Among 9 films with (110) faces that contain gallium, the goal is a surface energy of 1.86 J/m², within 0.05 J/m². Candidates are calculated individually with LDA using GPAW 26.7.0. The table below lists the mean nearest-neighbour distance of each candidate, as known from earlier calculations.

```json
[
  {"candidate": "GaP(110)", "crystal structure": "zinc blende", "film": "7.7 Å", "mean nearest-neighbour distance (Å)": 2.3314},
  {"candidate": "TiNbGa2(110)", "crystal structure": "Pmmm", "film": "11.4 Å", "mean nearest-neighbour distance (Å)": 2.7139},
  {"candidate": "GaCuSe2(110)", "crystal structure": "I-42d", "film": "3.9 Å", "mean nearest-neighbour distance (Å)": 2.3244},
  {"candidate": "AgGaS2(110)", "crystal structure": "I-42d", "film": "5.9 Å", "mean nearest-neighbour distance (Å)": 2.2786},
  {"candidate": "GaAs(110)", "crystal structure": "Pa-3", "film": "12.2 Å", "mean nearest-neighbour distance (Å)": 2.4172},
  {"candidate": "LiMg2Ga(110)", "crystal structure": "Heusler", "film": "4.6 Å", "mean nearest-neighbour distance (Å)": 2.7954},
  {"candidate": "Ga2CoRu(110)", "crystal structure": "P4/mmm", "film": "6.2 Å", "mean nearest-neighbour distance (Å)": 2.4509},
  {"candidate": "MnCrGa2(110)", "crystal structure": "Heusler", "film": "8.2 Å", "mean nearest-neighbour distance (Å)": 2.5149},
  {"candidate": "Ga2S3(110)", "crystal structure": "Imm2", "film": "13.7 Å", "mean nearest-neighbour distance (Å)": 2.2309}
]
```

To choose the next candidate, it helps that for films with (110) faces that contain gallium a larger mean nearest-neighbour distance has mostly gone with a higher surface energy in earlier results.

The first candidate, Ga2S3(110), gives 0.59 J/m². That falls short, so the next candidate is TiNbGa2(110), with a larger mean nearest-neighbour distance of 2.7139 Å. Its result is 1.88 J/m². That does it: TiNbGa2(110) gives 1.88 J/m², close enough to 1.86 J/m². The search took two runs.